## Biaxial strain in the (001) plane as a control parameter for the density of VMnPN (Cc)

The aim here is to find the biaxial strain in the (001) plane at which the density of VMnPN (Cc) equals 5.90 g/cm³ to within 0.01 g/cm³. The calculations use PBEsol as implemented in GPAW 26.7.0. Calculations are available only at -1.6, -0.8, 0, +0.8 and +1.6 %.

The first run, at 0 %, gives 5.81 g/cm³. It is known that stretching a crystal usually lowers its density. Given a result that is too low, the search continued with -1.6 %, which gave 5.90 g/cm³. This lies within the tolerance, and the search ends after two runs.